## Finding the strain along [100] under uniaxial stress that gives Nb2Mo5 (Fmmm) a chosen volume per atom

At which strain along [100] under uniaxial stress does the volume per atom of Nb2Mo5 (Fmmm) come to 15.727 Å³, within 0.010 Å³? Calculations with PBEsol in VASP 6.6.1 answer this. Runs are available only at the following settings: -2, -1, 0, +1 and +2 %.

A first run at 0 % yields 15.881 Å³. The value so far is too high. Since stretching a crystal usually gives it more volume, the next setting to try is −2 %, and it gives 15.732 Å³. That is within the tolerance of the target, so the search ends after two runs in total.